### Control of transverse strain in BP (zinc blende) by strain along [111] under uniaxial stress

For BP (zinc blende), we seek the strain along [111] under uniaxial stress that yields a transverse strain of -0.086 % to within 0.008 %, by means of PBE+D3(BJ) calculations in VASP. No settings other than -1, -0.5, +0.5 and +1 % were included in the calculations.

The search begins at +0.5 %, where the value is -0.042 %.

The present value is too high. Because a crystal that is stretched in one direction usually shrinks across it, the appropriate next setting is +1 %, and this yields -0.081 %.

This value meets the target within the tolerance, and no further calculations are required.